**Screening crystals of three elements for a given volume per atom**

The question is which of 12 crystals of three elements has a volume per atom within 0.80 Å³ of 33.66 Å³. PBEsol calculations in GPAW are done for one candidate at a time. Each candidate is listed below with its known mean atomic mass.

| candidate | structure | mean atomic mass (u) |
|---|---|---|
| NiRu3Si8 | Pm-3m | 49 |
| Cd4CuAs3 | P-6m2 | 92 |
| MgCoO2 | P4/mmm | 29 |
| Ni2CuMo | Heusler | 69 |
| SiSnC2 | Pmm2 | 43 |
| RbScH4 | I-4m2 | 22 |
| Li4GeO4 | Cmcm | 18 |
| GaInSe2 | P4/mmm | 86 |
| ScHfB4 | Immm | 44 |
| Ti2CO2 | I-4m2 | 28 |
| Cd2TeS | P-4m2 | 96 |
| SiPbBi2 | R3m | 163 |

Earlier results for crystals of three elements show that those with a higher mean atomic mass mostly have a larger volume per atom. This was used to guide the choice.

The search begins with Cd4CuAs3, which gives 21.26 Å³. Too low a value calls for a higher mean atomic mass. The next candidate, SiPbBi2 with 163 u, gives 33.81 Å³. This crystal is therefore the one that was looked for.